# Screening crystals that contain oxygen for a given minimum direct gap

Target: minimum direct gap = 2.55 eV ± 0.08 eV. Candidates: 9 crystals that contain oxygen. Method: PBE in VASP, one candidate per run. For each candidate, the formation energy is available from earlier calculations. The values are these:

| candidate | structure | formation energy (eV/atom) |
|---|---|---|
| K6IBrO2 | P4/mmm | -1.328 |
| KTaAlBiO6 | P4mm | -2.346 |
| NbAlPb2O6 | P4/mmm | -2.150 |
| HfTiPb2O6 | I4mm | -2.443 |
| Li2TaCo3O8 | R-3m | -1.748 |
| HfSi2SnO8 | I-4m2 | -2.635 |
| Sr2ScNbO6 | I4/m | -3.152 |
| ZrSn2Pb3O9 | Cmm2 | -1.756 |
| Nb4AgBiO12 | P-1 | -2.268 |

Earlier results for crystals that contain oxygen show that those with a higher formation energy mostly have a smaller minimum direct gap. This guides the choice of the next candidate.

Calculation begins with NbAlPb2O6, which gives 0.93 eV.

Too low. Next: Sr2ScNbO6, with a lower formation energy (-3.152 eV/atom). Result: 3.03 eV.

Since the value lies above the target, HfSi2SnO8 is chosen for its higher formation energy of -2.635 eV/atom. It yields 2.63 eV.

This crystal is the one sought, and the search ends after three runs.